The biaxial strain in the (0001) plane needed for a given band gap of LaAlO3 (R-3c)

This section finds the biaxial strain in the (0001) plane at which the band gap of LaAlO3 (R-3c) comes to 3.78 eV, within 0.03 eV, using calculations with vdW-DF-cx in Quantum ESPRESSO. Calculations are available only at -4.5, -3, -1.5 and 0 %.

At 0 %, the first calculation gives 3.90 eV. At the first setting, which lies at the edge of the range, the value was too high. The search continues on the only side left, with -1.5 %, and the result is 3.78 eV. The target is reached within the tolerance, and the search finishes here.